Question: at what biaxial strain in the (0001) plane does the density of Mo4Se7S (P3m1) reach 6.553 g/cm³, within 0.020 g/cm³? I answered this with rev-vdW-DF2 calculations in VASP 6.6.1. The setting can only take the values -2, -1, 0, +1 and +2 %.

The initial calculation at 0 % gives 6.653 g/cm³. The last value is too high, and stretching a crystal usually lowers its density. The next setting is therefore +2 %, with a result of 6.454 g/cm³.

From a linear estimate the target lies at about +1.0 %, so next is +1 %, the closest available. It gives 6.551 g/cm³. This meets the target within the tolerance. Total: three runs.